This memo sets out a search for the strain along [010] under uniaxial stress giving HfTa2C3 (C2/m) a uniaxial stress of -8.036 GPa within 1.000 GPa, using PBE calculations in VASP 6.6.1. For this study, calculations are possible at -3, -1.5, +1.5 and +3 % and at no other setting.

The first run, at -3 %, gives -15.690 GPa. The result stands too low, and more stretching needs more tensile stress. On that basis -1.5 % is chosen next and gives -7.570 GPa. That lies within tolerance, and no further runs are needed.